We sought to identify which of 10 crystals of space group Pm has a bulk modulus of 190 GPa, to within 6 GPa, by calculating the bulk modulus of one candidate at a time with SevenNet-0+D3(BJ) in SevenNet 0.13.0. Prior calculations have established the mean nearest-neighbour distance of all the candidates, and we summarise them as follows.

\begin{tabular}{lr}
\hline
candidate & mean nearest-neighbour distance (Å) \\
\hline
Bi4S4I3Cl & 2.80 \\
Al4GaInN6 & 1.91 \\
CdHg5Se3S3 & 2.59 \\
ScBi2SbTe4Se2 & 2.89 \\
Sb8Se3S9 & 2.60 \\
SiGeSn2O8 & 1.91 \\
Hf2Ti2Br3N4Cl & 2.22 \\
Mo4Te3Se5 & 2.57 \\
Mg3Zn4CdO8 & 1.99 \\
MgZnSn2O6 & 2.04 \\
\hline
\end{tabular}

Earlier data for crystals of space group Pm suggest that the mean nearest-neighbour distance and the bulk modulus vary in opposite directions: where the mean nearest-neighbour distance is larger, the bulk modulus is mostly lower. The choice of candidates followed this pattern.

For the first candidate, Mo4Te3Se5, the calculation gave 52 GPa.

To raise the value, a candidate with a smaller mean nearest-neighbour distance was selected. Al4GaInN6, with 1.91 Å, gave 192 GPa.

This crystal thus satisfies the target of 190 GPa and concludes the search.